This record follows a search for the pressure that brings the volume per atom of Y2ScAlO6 (P-6m2) to 12.383 Å³, within 0.020 Å³. All runs used PET-OMAD-S in UPET 0.3.1. Calculations are available only at the following settings: 0, 1.5, 3 and 6 GPa.

At 0 GPa, the first run gives 12.493 Å³.

The value so far is too high. Since pressure lowers the volume per atom, the next run moves to 1.5 GPa, which gives 12.383 Å³. This meets the target within the tolerance. In total the search took two runs.